# Finding the pressure at which SrCaTi2O6 (P4/mmm) reaches a target lattice parameter a

This section asks which pressure gives SrCaTi2O6 (P4/mmm) a lattice parameter a of 3.88 Å, within 0.01 Å, and answers it with SevenNet-0 calculations in SevenNet 0.13.0. Calculations can be done at 0, 1.5, 3 and 6 GPa and at no other setting.

The first value, obtained at 3 GPa, is 3.90 Å.

It is known that pressure usually shortens the lattice parameters. With the current value too high, the search continues at 6 GPa, which yields 3.88 Å.

The search ends here, after two runs: 6 GPa gives 3.88 Å, close enough to 3.88 Å.